**On the biaxial strain in the (001) plane required for a given mean nearest-neighbour distance of MgO2 (Pa-3)**

The aim was a mean nearest-neighbour distance of 1.670 Å for MgO2 (Pa-3), to within 0.001 Å, by adjusting the biaxial strain in the (001) plane. The calculations used PBEsol+D3(BJ) in the unnamed plane-wave code. It should be said that the calculations are restricted to -1.5, -1, -0.5 and 0 %.

At 0 %, the calculation gives 1.674 Å. At this point the result is too high. It is known that stretching a crystal usually moves its atoms apart, so the search moves to -1 %. This gives 1.667 Å. A straight line through the last two runs reaches the target at about -0.57 %. The nearest available setting is -0.5 %, which gave 1.671 Å. This lies within the tolerance, so the search ends here.

The table that follows lists each of the runs described above, in the order in which they were carried out.

\begin{tabular}{lr}
\hline
strain (\%) & mean nearest-neighbour distance (Å) \\
\hline
0 & 1.674 \\
-1 & 1.667 \\
-0.5 & 1.671 \\
\hline
\end{tabular}